At which biaxial strain in the (001) plane does Ca3Hf3Cd2C2 (P-4m2) attain a volume per atom of 19.995 Å³, within 0.080 Å³? The question was addressed by a series of PBEsol calculations in GPAW 26.7.0. Only the settings -3, -1.5, 0, +1.5 and +3 % can be used for the runs.

An initial calculation at +1.5 % resulted in 21.074 Å³. Because stretching a crystal usually gives it more volume, a result that is too high indicates on which side the next setting lies. -1.5 % was therefore run, giving 20.307 Å³. A straight line through the last two runs reaches the target at about -2.7 %. The nearest available setting, -3 %, gave 19.953 Å³. This is within the tolerance of the target, and the search was ended after three runs.